### ZrRu (CsCl type): finding the share of Zr replaced by Sc that gives the wanted lattice parameter a

The task is to find the share of Zr replaced by Sc that brings the lattice parameter a of ZrRu (CsCl type) to 3.189 Å, within 0.004 Å. Calculations with PBEsol in Quantum ESPRESSO 7.5 answer it. At present the workflow accepts just the settings 0, 25, 50, 75 and 100 %.

At 50 %, the first calculation yields 3.197 Å.

Too high so far. To learn which way to go, we add a run at 0 %, which gives 3.230 Å.

That step moves away from the target. We therefore try 100 %, on the other side, and get 3.165 Å.

The target lies between the results at 50 % and 100 %, so we run 75 % next, which lies between them. It gives 3.179 Å.

The target of 3.189 Å lies between the results for 50 % and 75 %, two neighbouring settings, but neither result falls within the tolerance. The closest is 50 %, with 3.197 Å. A straight line between the two results reaches the target at about 61 %.